# Tuning the maximum atomic spin moment of RbMnSb (P4/nmm) through the biaxial strain in the (001) plane

This search looks for the biaxial strain in the (001) plane at which the maximum atomic spin moment of RbMnSb (P4/nmm) equals 4.069 μB, with a tolerance of 0.006 μB. The calculations are done with PBEsol in SIESTA. No setting other than -1.5, 0, +1.5 and +3 % is available for a run.

At 0 %, the starting point, the result is 4.112 μB. This is too high, and one run does not show which direction to take. A second run at +3 % gives 4.191 μB. By a linear estimate from the two most recent runs, the target lies at about -1.6 %. At -1.5 %, the nearest available setting, the result is 4.067 μB. The target was 4.069 μB. This result is within the tolerance, so no further run is needed.